A target minimum direct gap among crystals that contain carbon

Question: which of 9 crystals that contain carbon has a minimum direct gap of 0.54 eV, within 0.10 eV? We calculate the minimum direct gap with PBEsol in Quantum ESPRESSO 7.5, one candidate at a time. Here is the mean nearest-neighbour distance of each candidate, known from earlier calculations:

```
candidate  structure  mean nearest-neighbour distance (Å)
Li2CO3      P6_3/mcm                                1.572
NaCSN            R3m                                1.642
Sc3C2F         P-3m1                                2.261
Al2CO          P-6m2                                1.994
Hf2Si3C5        P3m1                                1.953
HgSe2C2           Pc                                1.718
Na2Mg2CS        P4mm                                2.444
ZrC           P6_3mc                                2.170
CsAlC2O6         R-3                                1.522
```

The choice is guided by earlier results for crystals that contain carbon, in which a larger mean nearest-neighbour distance mostly meant a smaller minimum direct gap.

First candidate: CsAlC2O6. Its minimum direct gap comes out at 4.87 eV. Too high. So next a crystal with a larger mean nearest-neighbour distance: ZrC, whose mean nearest-neighbour distance is 2.170 Å. It gives 0.66 eV. Linear estimate from the last two results: a mean nearest-neighbour distance of about 2.188 Å. The closest remaining candidate is Sc3C2F (2.261 Å). Result: 0.34 eV. So this is where the search stops. Going by the results so far and the rule we used to pick candidates, the crystal we want should have a mean nearest-neighbour distance between 2.170 Å and 2.261 Å. None of the untried candidates falls in that range. The closest we got was ZrC's, at 0.66 eV.